This search uses PBEsol+SOC in FLEUR to find out at which pressure the band gap of KBr (CsCl type) comes to 4.53 eV, within 0.05 eV. Structure relaxation was done separately, with PBEsol, ahead of the calculations reported here. The available settings are limited to 0, 2, 4 and 8 GPa.

Run one is at 8 GPa and comes out at 4.92 eV. Run one used an extreme setting, and its value was too high. That leaves settings on one side only, and 4 GPa comes next, giving 4.52 eV.

This result is within tolerance, and the search is done. Interpolated between the runs, the precise target of 4.53 eV corresponds to about 4.10 GPa.